Using PBEsol in Quantum ESPRESSO, we search for the thickness of a film with (110) faces at which HgTe (zinc blende) has a minimum direct gap of 0.3 eV, to within 0.1 eV. Structural relaxation had been carried out with PBE before the present calculations. Calculations are available only at 4.7, 7.1, 9.4 and 11.8 Å.

At 4.7 Å, the first calculation yields 1.2 eV. At the extreme setting the first result was too high, which leaves settings on one side only. The next run, at 9.4 Å, gave 0.6 eV. The change went the right way but fell short. Continuing to 11.8 Å gives 0.3 eV. This value falls within the tolerance, and no further runs are needed.

The table below lists every run described above, in chronological order.

\begin{tabular}{lr}
\hline
thickness (Å) & minimum direct gap (eV) \\
\hline
4.7 & 1.2 \\
9.4 & 0.6 \\
11.8 & 0.3 \\
\hline
\end{tabular}